**Screening crystals that contain iron by formation energy**

This search goes through 15 crystals that contain iron for a formation energy of −2.28 eV/atom, within 0.10 eV/atom. PBEsol calculations in VASP 6.6.1 treat one candidate at a time. Known mean atomic mass of the candidates:

\begin{tabular}{lrr}
\hline
candidate & structure & mean atomic mass (u) \\
\hline
Fe2NiPt2 & I4mm & 112.11 \\
Sr2VFeO6 & P4/mmm & 37.80 \\
Sc2FeRuO6 & R3 & 34.28 \\
MnFe2Ni9 & P-3m1 & 57.91 \\
ZnFeO2 & P4/mmm & 38.31 \\
Fe2Co3Ni3 & R-3m & 58.07 \\
BaFe2Se4 & P6\_322 & 80.70 \\
GaIn2FeTe6 & P-6m2 & 112.08 \\
FeCo2PtB4 & Pm & 51.50 \\
FeCu2MoSb2 & P4mm & 87.07 \\
MnFe4Pd5 & P2/m & 81.04 \\
FeCoBi2O6 & C2/m & 62.87 \\
AlFeRe2 & Pmmm & 113.81 \\
BaSc2FeO6 & R-3 & 37.91 \\
Ba2NbFeO6 & Fm-3m & 51.94 \\
\hline
\end{tabular}

Earlier results for crystals that contain iron suggest that a higher mean atomic mass usually comes with a higher formation energy. The search uses this.

Starting with MnFe2Ni9 gives −0.09 eV/atom. That is too high, so the next candidate has a lower mean atomic mass: Sc2FeRuO6, at 34.28 u. It gives −2.31 eV/atom. The result lies within the tolerance, so this is the crystal being sought.